The task is to pick out, from 17 films that contain nickel, a crystal whose work function is 5.14 eV within 0.06 eV. Each candidate is calculated in turn with PBEsol, using VASP 6.6.1.

For reference, these are the mean nearest-neighbour distances of the candidates, known from earlier calculations:

| candidate | crystal structure | film | mean nearest-neighbour distance (Å) |
|---|---|---|---|
| NiS2(110) | Pa-3 | 7.8 Å | 2.12 |
| Al4Ni3Pt(100) | Cmmm | 5.8 Å | 2.42 |
| NiAg(10-10) | R-3m | 3.9 Å | 2.46 |
| Fe3NiP2(100) | Pmn2_1 | 5.3 Å | 2.21 |
| Fe2Ni3(100) | C2/m | 3.6 Å | 2.39 |
| NiAs(11-20) | NiAs type | 3.6 Å | 2.30 |
| NiRuGe2(110) | P4/mmm | 8.6 Å | 2.50 |
| CoNiRu(11-20) | P3m1 | 3.8 Å | 2.35 |
| NiCu2(100) | Immm | 6.2 Å | 2.42 |
| Co3Ni2Si10(110) | – | 10 Å, Ni at the surface | 2.29 |
| NiCu(110) | CsCl type | 9.8 Å | 2.40 |
| LuYInNi2(010) | Amm2 | 7.7 Å | 2.56 |
| Ni3Sn2Bi2(001) | C2/m | 15.6 Å | 2.59 |
| InNi(110) | CsCl type | 6.6 Å | 2.63 |
| YNi(010) | Pnma | 8.1 Å | 2.54 |
| NiSi2(11-20) | P-3m1 | 7.1 Å | 2.27 |
| NiCuSe2S2(110) | P2/m | 8.7 Å | 2.26 |

Among films that contain nickel, a larger mean nearest-neighbour distance has mostly gone with a smaller work function in earlier results. That helped decide which candidate to try.

Starting with NiRuGe2(110), the result was 4.68 eV. That is too low, so the next candidate has a smaller mean nearest-neighbour distance: CoNiRu(11-20), with 2.35 Å. It gave 4.52 eV. Here the rule of thumb failed: CoNiRu(11-20) moved the result away from the target. Other things besides the mean nearest-neighbour distance play a part, and the search went on. Since the result is below the target, I moved to a smaller mean nearest-neighbour distance and took NiS2(110) (2.12 Å), which gave 5.16 eV. That matches the target of 5.14 eV within the tolerance, so this is the crystal I was looking for. It took three runs to find it.